This search covers 11 crystals that contain bismuth. The target formation energy is −1.5125 eV/atom, with a tolerance of 0.1000 eV/atom. One candidate at a time is calculated with MACE-MPA-0, using MACE 0.3.16. The volume per atom of every candidate is known from earlier calculations. It is shown below.

\begin{tabular}{lrr}
\hline
candidate & structure & volume per atom (Å³) \\
\hline
Ge2BiSb3Te8 & C222 & 32.65 \\
Sr2NbBiO6 & Pmm2 & 17.53 \\
NaPtRhBi & F-43m & 18.42 \\
CaBi2O6 & P4\_2/mnm & 14.88 \\
NaBiO2 & C2/m & 17.93 \\
In3Ni8Bi & P-6m2 & 14.50 \\
PbBiO2 & P6\_3/mmc & 20.28 \\
AgAuSn6Bi2 & C2 & 27.48 \\
Sr2ScBiO6 & P4/mmm & 14.71 \\
NaTi2BiO6 & P4mm & 13.56 \\
BaSrScBiO6 & R3 & 14.84 \\
\hline
\end{tabular}

We use a rule from earlier results for crystals that contain bismuth. In these crystals, the formation energy mostly rises with the volume per atom. So a larger volume per atom points to a higher formation energy. We start with Ge2BiSb3Te8. The calculation gives −0.0600 eV/atom. This result is too high. A crystal with a smaller volume per atom is tried next. That is AgAuSn6Bi2, with a volume per atom of 27.48 Å³. It gives −0.0065 eV/atom. The result for AgAuSn6Bi2 moved away from the target. This goes against the rule of thumb. So the volume per atom is not all that counts. The search goes on. Since the result is too high, the next candidate has a smaller volume per atom. It is PbBiO2, whose volume per atom is 20.28 Å³. The calculation gives −0.9601 eV/atom. A linear estimate from the last two results points to a volume per atom of about 16.11 Å³. The closest remaining candidate is CaBi2O6, with 14.88 Å³. Its result is −1.4883 eV/atom. This value is close enough to −1.5125 eV/atom. The search is complete after four runs.